### Which pressure brings TiSnN2 (R-3m) to the wanted lattice parameter c

I searched for the pressure at which the lattice parameter c of TiSnN2 (R-3m) is 17.44 Å, give or take 0.03 Å, using PBEsol in VASP 6.6.1. The setup allows runs at 0, 5, 10 and 15 GPa, but not at any other setting.

Starting at 0 GPa, the calculation gave 17.50 Å. With the current value too high, and given that pressure usually shortens the lattice parameters, the sensible next step was 10 GPa. It produced 17.21 Å. With the target between the values at 0 GPa and 10 GPa, the next setting was 5 GPa, which gave 17.34 Å. Neither of the adjacent settings 0 GPa and 5 GPa gets within the tolerance, although 17.44 Å lies between what they give. The best of them is 0 GPa, with 17.50 Å. By linear interpolation the target would be reached at about 1.9 GPa, which is not one of the available settings.